Using VASP 6.6.1 with r2SCAN+rVV10, we search for the pressure at which ScN (rock salt) reaches a density of 4.37 g/cm³, within 0.01 g/cm³. Calculations are available only at the following settings: 0, 2, 4 and 6 GPa.

A first run at 0 GPa yields 4.30 g/cm³. The value so far is too low. Since pressure raises the density, the next setting should lie on the side this indicates, so we try 4 GPa. It gives 4.37 g/cm³. This lies close enough to the target, and we stop here.